The share of Al replaced by In at which Al3GaO6 (R3) reaches a chosen lattice parameter c

At which share of Al replaced by In does Al3GaO6 (R3) have a lattice parameter c of 13.5708 Å, within 0.0600 Å? To find out, we run SevenNet-l3i5 calculations in SevenNet 0.13.0 at several settings. Calculations are available only at 0, 33.3, 66.7 and 100 %, so the answer has to be chosen from among these settings.

At 0 %, the first run gives a value of 13.2401 Å. We started at one end of the available settings, and the value there is too low. Only the settings on the opposite side can help, so the next run uses 66.7 % and yields 13.8007 Å.

Taking the last two runs as points on a straight line puts the target at roughly 39 %. Running at 33.3 %, as near to that as the settings allow, gives 13.5596 Å. With this result inside the tolerance, the search is finished.